## Screening crystals that contain oxygen for a target band gap

We search 12 crystals that contain oxygen for one with a band gap of 2.810 eV to within 0.100 eV, computing each candidate in turn with vdW-DF-cx in SIESTA.

Below, each candidate is given with its formation energy from prior calculations.

```
candidate   structure  formation energy (eV/atom)
LaAgW2O8         C2/m                      -2.430
LuYO3          I4/mcm                      -3.533
BaSrHf2O6      P4/mmm                      -3.649
BaCa3Pd2O6         C2                      -2.322
K3TaO8          I-42m                      -1.678
LaLuO3         I4/mcm                      -3.699
KLaSn2O6       P4/mmm                      -2.356
ScAl2InO6          R3                      -2.942
Ca2Zn5O7          R3m                      -2.032
MgCoO2           P3m1                      -1.702
TaPb2SbO6        Pmm2                      -1.812
ZrHfO4           Cmmm                      -3.660
```

Prior data on crystals that contain oxygen link a higher formation energy with a smaller band gap in most cases. This relation directs the search. The first candidate is ScAl2InO6, with a band gap of 3.345 eV. The value is too high. Next comes LaAgW2O8, with a higher formation energy of -2.430 eV/atom, giving 2.741 eV. This crystal meets the target of 2.810 eV within the tolerance, so the search stops here.